At which biaxial strain in the (111) plane does the band gap of Sr2HfTiO6 (Fm-3m) come to 2.40 eV, within 0.01 eV? Calculations with PBE in VASP answer this. Runs are available only at the following settings: 0, +0.8, +1.6 and +2.4 %.

Starting at 0 %, the calculation gives 2.47 eV. Since the first value, taken at one end of the available settings, was too high, the remaining candidates all lie on a single side. Next comes +1.6 %, and it gives 2.32 eV. The last two runs, joined by a straight line, give an estimate of about +0.75 %. The next run therefore goes to +0.8 %, the nearest available setting, giving 2.40 eV. The result lies within the tolerance, and the search is finished.